The strain along [010] under uniaxial stress that brings the mean nearest-neighbour distance of Si3Sn2C5 (Cm) to 1.9473 Å ± 0.0005 Å is sought, using PBE in GPAW. Permitted settings for the runs are -2.4, -1.2, 0, +1.2 and +2.4 %. Intermediate values are not available.

The search begins at 0 %, with a result of 1.9529 Å. Stretching a crystal usually moves its atoms apart. As the value is too high, −1.2 % is the next setting to try. It gives 1.9504 Å. A straight line through the last two runs reaches the target near −2.7 %. The nearest available setting, −2.4 %, gives 1.9471 Å. The result lies within the tolerance, and no further runs are needed.